# Searching crystals with the Heusler structure for a target longitudinal speed of sound

Target: a longitudinal speed of sound of 4.48 km/s, tolerance 0.07 km/s, among 10 crystals with the Heusler structure. The calculations use PBEsol in VASP and treat one candidate at a time.

The mean nearest-neighbour distance of each candidate is known from earlier calculations and appears below.

```
candidate  mean nearest-neighbour distance (Å)
YInCu2                                  2.8317
ZrAlCu2                                 2.6740
TiTaRu2                                 2.6801
HfVFe2                                  2.5729
LiCo2Ge                                 2.3933
YInAu2                                  2.9800
HfAlAu2                                 2.8284
LiIn2Ru                                 2.7830
ScGaNi2                                 2.5819
YInAg2                                  2.9781
```

For crystals with the Heusler structure, earlier results link a larger mean nearest-neighbour distance to a lower longitudinal speed of sound in most cases. The search uses this to pick candidates. The candidate ZrAlCu2 goes first and gives 5.51 km/s. That is too high, so the next candidate has a larger mean nearest-neighbour distance: YInCu2, at 2.8317 Å. It gives 4.43 km/s. This is the crystal sought. The search takes two runs in all.